The mean nearest-neighbour distance of HfC (rock salt) depends on the pressure. Using PBEsol in Quantum ESPRESSO 7.5, we search for the setting that brings it to 2.2766 Å, within 0.0030 Å. The setup permits calculations at 0, 5, 10, 15 and 20 GPa, and no other values can be chosen.

A first calculation is made at 0 GPa. The result is 2.3047 Å. The value obtained so far is too high. Since pressure usually brings the atoms closer together, the next run uses 10 GPa, which gives 2.2768 Å. This result lies within the tolerance of the target, and the search ends here.